The maximum zone-centre phonon frequency without LO shift of ScN (rock salt) should reach 304 cm⁻¹, within 1 cm⁻¹. The pressure needed for this is found by PBEsol calculations in Quantum ESPRESSO 7.5. Runs can be made at 0, 1.5, 3 and 6 GPa and at no other settings.

At 3 GPa, the first run yields 317 cm⁻¹. Since the value is too high and one point gives no direction, 0 GPa is tried next, giving 304 cm⁻¹. With the target of 304 cm⁻¹ met within tolerance, no further run is needed. The search took two runs.